The question is at which biaxial strain in the (11-20) plane the in-plane stress of Bi (R-3m) reaches -0.4 GPa, to within 0.1 GPa. Calculations with the unnamed code at the r2SCAN level are used to answer it. Calculations are, however, available only at -1.6, -0.8, +0.8 and +1.6 %, so the answer must be drawn from these settings alone.

At +0.8 %, the calculation yields 0.4 GPa. It is known that more stretching needs more tensile stress. As the result obtained so far is too high, the search moves accordingly to -1.6 %, where the value is -0.9 GPa. A straight line through the last two runs reaches the target at about -0.68 %. The nearest available setting is -0.8 %, which gives -0.4 GPa. This agrees with the target of -0.4 GPa to within the tolerance, and the search ends after three runs.